To find the pressure giving Mg6Sb3As (R-3m) a lattice parameter a of 8.779 Å (tolerance 0.010 Å), a series of SevenNet-0 calculations was carried out in SevenNet 0.13.0. The settings open to calculation are limited to 0, 1, 2, 3 and 4 GPa.

Starting at 2 GPa, the result is 8.897 Å.

At this stage the result is too high. It is known that pressure usually shortens the lattice parameters, so the search moved to 4 GPa, which gave 8.773 Å. This lies within the tolerance, so the search ends here.